# Finding the biaxial strain in the (11-20) plane that gives CaMgO2 (R-3m) the in-plane stress we want

This example shows how to search for the biaxial strain in the (11-20) plane that brings the in-plane stress of CaMgO2 (R-3m) to −3.1 GPa, within 0.6 GPa. Each run is a PBEsol calculation in VASP. Runs are possible at -2, -1, +1 and +2 %, and at no other settings in between or beyond these.

A first run at +1 % returns 2.7 GPa.

With the value currently too high, we can use the fact that more stretching needs more tensile stress. This points us to −2 %, which gives −6.0 GPa.

Fitting a straight line to the last two runs puts the target at about −1.0 %. Running at the nearest available setting, −1 %, we obtain −2.9 GPa.

This is near enough to −3.1 GPa, so we stop after three runs.